**A prescribed band gap for MgF2 (rutile) and the strain along [001] under uniaxial stress required to reach it**

For MgF2 (rutile), the strain along [001] under uniaxial stress is sought at which the band gap amounts to 6.792 eV, with a tolerance of 0.009 eV. Calculations with PBEsol+D3 in SIESTA serve to find it. The settings open to calculation are restricted to -2, -1, 0, +1 and +2 %.

A value of 6.751 eV results from the first run, at -1 %.

The result lies below the target, and one run does not indicate the direction of change. A second run is therefore made at 0 %, giving 6.703 eV.

A linear estimate from the last two runs places the target at about -1.9 %. The run is therefore made at -2 %, the nearest available setting, and yields 6.795 eV.

The tolerance is thereby met, and no further runs are needed.